We look for the shear strain between [0001] and [1-100] at which the mean nearest-neighbour distance of SiC (P6_3mc) reaches 1.8808 Å, within 0.0005 Å, using Tersoff in LAMMPS. Runs can only be done at 0, +1.5, +3 and +4.5 %.

A first run at 0 % returns 1.8876 Å. Since the opening run used a limiting setting and its value was too high, only one side is left to try. Running +1.5 % next gives 1.8843 Å. A straight line through the last two runs reaches the target at about +3.1 %. The nearest available setting is +3 %, which gives 1.8810 Å. The target of 1.8808 Å is thus met within the tolerance after three runs.